### Choosing from crystals that contain nitrogen on the basis of minimum direct gap

The 14 crystals that contain nitrogen considered here are calculated one at a time with r2SCANh in VASP, until one gives a minimum direct gap of 5.7 eV within 0.1 eV. Structural relaxation had been carried out earlier with r2SCAN.

The known mean atomic masses of the candidates are as follows.

\begin{tabular}{lr}
\hline
candidate & mean atomic mass (u) \\
\hline
Sc2AlInN4 (C2/m) & 35.97 \\
Y3Sc2InN6 (P-3m1) & 46.29 \\
CuCNO (Cm) & 26.39 \\
InBN2 (P3m1) & 38.41 \\
ScAlN2 (P3m1) & 24.99 \\
InAlN2 (P3m1) & 42.45 \\
ScGa2N3 (Immm) & 37.74 \\
AlN (wurtzite) & 20.49 \\
GaBN2 (P3m1) & 27.14 \\
GaAlN2 (P3m1) & 31.18 \\
Al3BP2N2 (P-4m2) & 22.71 \\
Ga3In2As4N (R3m) & 75.25 \\
GaN (P4\_2/mnm) & 41.87 \\
GaN (wurtzite) & 41.87 \\
\hline
\end{tabular}

Among crystals that contain nitrogen, a higher mean atomic mass has mostly gone with a smaller minimum direct gap in earlier results, and the choice is guided by this. InAlN2 is taken first. Its minimum direct gap is 1.3 eV. The value lies below the target, so AlN, whose mean atomic mass of 20.49 u is lower, is calculated next, giving 5.6 eV. The result falls within the tolerance of the target, so this is the crystal being sought.